### Search over biaxial strain in its plane for a target minimum direct gap of AsP (single layer)

The target was a minimum direct gap of 0.80 eV, within 0.02 eV, for AsP (single layer), to be reached by choosing the biaxial strain in its plane. The calculations were done with PBEsol in VASP 6.6.1. Runs were possible only at -1.5, -0.75, 0, +0.75 and +1.5 %.

A first run was made at 0 %, giving 0.71 eV.
The result lay below the target, and a second point was needed to find the direction. At -0.75 % the value was 0.61 eV.
The straight line through the two latest points met the target at about +0.68 %. At +0.75 %, the nearest available setting, the result was 0.79 eV.
That value was close enough to 0.80 eV, and the search stopped there, having taken three runs.